The task is to find the share of Si replaced by Ge at which Si2N2O (Cmc2_1) has a lattice parameter c of 5.110 Å, allowing a deviation of 0.010 Å. To do so, we perform calculations with PBE in the unnamed code. In the present case, a calculation can be run at 0, 25, 50, 75 and 100 % only.

We begin at 50 % and obtain 5.028 Å. We are below the target, and from one result we cannot yet tell the direction. We therefore calculate at 25 % as well, with the result 4.962 Å.

A linear estimate from the last two runs places the target near 81 %. The closest setting we can use is 75 %, and there the result is 5.106 Å. This is within the tolerance of the target, so the search ends here after three runs.